**Matching a required band gap among crystals that contain lead**

Calculations with HSE03 in VASP 6.6.1, made for one candidate at a time, are to find which of 9 crystals that contain lead has a band gap of 2.26 eV, within 0.07 eV. All structures used here had first been relaxed with PBE. The candidates and their known mean atomic masses are as follows.

<table>
<tr><th>candidate</th><th>mean atomic mass (u)</th></tr>
<tr><td>BePbAs2 (R3m)</td><td>91.5</td></tr>
<tr><td>TiFe2PbO6 (R3)</td><td>46.3</td></tr>
<tr><td>Zn3Sn2PbP6 (P-4m2)</td><td>68.9</td></tr>
<tr><td>ZrFe2PbO6 (R3)</td><td>50.6</td></tr>
<tr><td>CdPbTe2 (P3m1)</td><td>143.7</td></tr>
<tr><td>Cs2GePbI6 (P4/mmm)</td><td>130.7</td></tr>
<tr><td>HfFe2PbO6 (R3)</td><td>59.3</td></tr>
<tr><td>CdPb3Te3S (Pmm2)</td><td>143.6</td></tr>
<tr><td>Pb4Te2SeS (P2/m)</td><td>149.4</td></tr>
</table>

Since earlier results for crystals that contain lead mostly pair a higher mean atomic mass with a smaller band gap, the candidates are chosen accordingly. The search starts with Pb4Te2SeS, which gives 0.92 eV. To raise the value, a crystal with a lower mean atomic mass is needed. BePbAs2, with 91.5 u, gives 0.00 eV. The rule of thumb fails for BePbAs2, whose result lies further from the target. Other things besides the mean atomic mass matter, and the search continues. Since the value is too low, TiFe2PbO6 is chosen next for its lower mean atomic mass of 46.3 u. It yields 2.29 eV. With this result the search is complete after three runs, and this crystal is the one sought.